The aim is to find the share of Mo replaced by Ti at which the density of states near the Fermi level of Mo (bcc) reaches 1.48 states/eV per atom, within 0.07 states/eV per atom. Calculations with MN15-L in VASP 6.6.1 are used to answer this. The geometries come from an earlier relaxation with r2SCAN. Calculations are available only at 0, 25, 50 and 100 %, so the question can be answered only for these settings.

Starting at 0 %, the calculation returns 0.64 states/eV per atom. Because the opening run at the extreme end of the range already produced a value below the target, the search could move in one direction only. At 50 % the result was 1.44 states/eV per atom. In total two runs were needed, as this result falls within the tolerance.